At which share of Co replaced by Al does the lattice parameter a of CoCu (R-3m) reach 2.461 Å? A deviation of 0.001 Å is allowed. The runs use PBEsol in VASP 6.6.1. The settings at which a calculation may be performed are restricted to 0, 6.25, 12.5 and 25 %.

The search begins at 25 %. There the value is 2.487 Å. An end setting was tried first, and the value was too high. The remaining settings all lie on one side of it. Next comes 12.5 %, which gives 2.474 Å. The value moved toward the target. It did not reach it. A run at 6.25 %, further in the same direction, gives 2.468 Å. The direction was right. The step was too short. So 0 % is next, and it gives 2.461 Å. The value is close enough to the target. No further runs are needed.